The question is which of these 9 crystals that contain sulfur has a band gap of 4.2 eV, within 0.1 eV. The band gap is calculated with HSE06@PBE in GPAW 26.7.0, one candidate at a time. Before these calculations, the structures had been relaxed with PBEsol. The following list gives the mean atomic mass of each candidate, known in advance.

```
candidate	structure	mean atomic mass (u)
Na3Lu2YS6	C2/m	58.35
AlGaHgS4	I-4	60.79
Pt4TeS7	R3m	94.36
KS	P-62m	35.58
Cd5PbTeSeS4	Cm	92.01
Mg2HgSe2S	I-4m2	73.20
Cd4Se3S	Cm	89.83
Sr2MgSO6	Fm-3m	32.76
CdS	wurtzite	72.23
```

In earlier results for crystals that contain sulfur, the mean atomic mass and the band gap mostly move in opposite directions. A higher mean atomic mass therefore points to a smaller band gap, and that guides the choice.

First up is AlGaHgS4. Its band gap comes out at 2.9 eV. To bring the value up, the next candidate has a lower mean atomic mass: Sr2MgSO6 (32.76 u). The result is 4.2 eV. The value is acceptably close to 4.2 eV, which makes this crystal the answer.